# Which biaxial strain in the (001) plane gives the mean nearest-neighbour distance we want for Mg3CdSe2S2 (Cmm2)

Goal: find the biaxial strain in the (001) plane that brings the mean nearest-neighbour distance of Mg3CdSe2S2 (Cmm2) to 2.4979 Å, give or take 0.0005 Å. Method: PBEsol, code: VASP. Runs are possible only at -0.75, 0, +0.75 and +1.5 %.

Our first setting is 0 %. It gives 2.4945 Å. Our last value was too low, and since stretching a crystal usually moves its atoms apart, we know where to look next. The run at +0.75 % gives 2.4981 Å.

That is within the tolerance, so the search ends here. For exactly 2.4979 Å, interpolation between the runs gives about +0.708 %.